I ask which of 11 crystals of space group R32 has a formation energy of -2.592 eV/atom, within 0.040 eV/atom, and calculate the formation energy one candidate at a time with PBE+U in VASP. For each candidate, earlier calculations provide the volume per atom, which I list below.

```
candidate     volume per atom (Å³)
Ca7MnPt2O12                  12.93
Ca6ScCo3O12                  11.51
SrFe2B2O7                    15.65
SrMn2B2O7                    15.96
GdAl9Ni3                     16.27
SrV2Sb2O7                    18.44
SrFe2Sb2O7                   18.01
SrCo2Re2O7                   19.75
Sr6Mn2Rh3O15                 13.72
PrMn3B4O12                   10.74
CaCo2C2O7                    14.89
```

In earlier results for crystals of space group R32, candidates with a larger volume per atom mostly showed a higher formation energy. I choose the next candidate accordingly. A first calculation for SrCo2Re2O7 yields -1.542 eV/atom. Too high. A crystal with a smaller volume per atom comes next, namely CaCo2C2O7 at 14.89 Å³, which gives -1.929 eV/atom. The value lies above the target, so I select Ca6ScCo3O12, with a smaller volume per atom of 11.51 Å³. I find -2.705 eV/atom. From a linear estimate based on the last two results, I expect the target near a volume per atom of 12.00 Å³. The nearest remaining candidate is Ca7MnPt2O12, at 12.93 Å³, which yields -2.619 eV/atom. I therefore take this crystal as the one I was looking for, since its result meets the target within the tolerance. In total I made four runs.